Among 12 crystals of space group Fmmm, the one with a density of 12.9 g/cm³ is to be found, to within 0.3 g/cm³. The candidates are calculated one at a time in VASP with PBE.

For all candidates, the mean atomic mass is known in advance. It is given in the table below.

| candidate | mean atomic mass (u) |
|---|---|
| CaCo2CO | 37.19 |
| W3Mo2Si10 | 68.28 |
| VRe4 | 159.16 |
| Hf3TiSi2Ge2 | 98.10 |
| YScIn2N4 | 52.44 |
| TiTa3Si4 | 87.88 |
| ScCoSi | 43.99 |
| WMo2 | 125.25 |
| CsGeI2Br | 107.85 |
| MnFe4Co6Ni5 | 57.84 |
| FeMoB | 54.20 |
| ZrTi2Cd2Sn2 | 92.74 |

For crystals of space group Fmmm, the mean atomic mass and the density have mostly risen together in earlier results: a higher mean atomic mass went with a higher density. The next candidate is chosen on this basis.

The search is started with CsGeI2Br. Its density comes out as 4.4 g/cm³. The result lies below the target. For this reason VRe4 is taken next, as its mean atomic mass is higher (159.16 u). A value of 18.0 g/cm³ is obtained. This result is too high, so a crystal with a lower mean atomic mass is chosen next: WMo2, whose mean atomic mass is 125.25 u. It gives 13.0 g/cm³. The crystal that was sought has thus been found.